Among 9 crystals of three elements, one with an elastic constant C12 of 25.2 GPa is wanted, to within 4.0 GPa. The elastic constant C12 is obtained for each candidate in turn with MACE-MPA-0+D3(BJ), using MACE. Earlier calculations provide the mean nearest-neighbour distance of every candidate, as listed in the following table.

```
candidate  structure  mean nearest-neighbour distance (Å)
MgZn5O6         P31m                                1.982
MgZnSe2         P3m1                                2.494
MgGeO3          R-3c                                1.803
LuGa3O6           R3                                1.964
InGeTe3          R-3                                2.647
ZrPtS4          P3m1                                2.473
Al5As3P2         R3m                                2.402
Sn2TeS3         R-3m                                2.637
Ga3In5S8        P3m1                                2.471
```

Earlier results for crystals of three elements show that those with a larger mean nearest-neighbour distance mostly have a lower elastic constant C12. This trend, which holds for crystals of three elements, guides the choice of candidates.

Beginning with MgZn5O6, the result is 120.2 GPa. The value is too high. A crystal with a larger mean nearest-neighbour distance is taken next, Sn2TeS3 (2.637 Å), and gives 24.4 GPa. The search therefore ends here, after two runs, with this crystal as the answer.